## Selecting one of the crystals that contain silicon by its band gap

With LDA in ABINIT 10.8.3, 11 crystals that contain silicon are calculated one at a time until a band gap within 0.20 eV of 5.92 eV is found. Already available for all candidates is the mean atomic mass, tabulated below.

```
candidate	structure	mean atomic mass (u)
Si3C5	P-43m	18
ZrSi2O6	C222	27
Si3N4	P6_3/m	20
Si2CO6	C222	18
HfSi2SnO8	Cmmm	40
MgZnSi2O6	R3	24
Si3N4	P31c	20
RuSi	CsCl type	65
Ba2AlGaSi2H2	Cm	54
Si3SnO8	Cmmm	28
SiO2	rutile	20
```

The choice is guided by earlier results for crystals that contain silicon: in most of them, a higher mean atomic mass is accompanied by a smaller band gap. Candidate 1: Ba2AlGaSi2H2. Result: 0.45 eV. This is too low, so a crystal with a lower mean atomic mass is taken next: Si2CO6, with 18 u. It gives 5.81 eV. The result matches the target of 5.92 eV, so this crystal is the one looked for, found after two runs.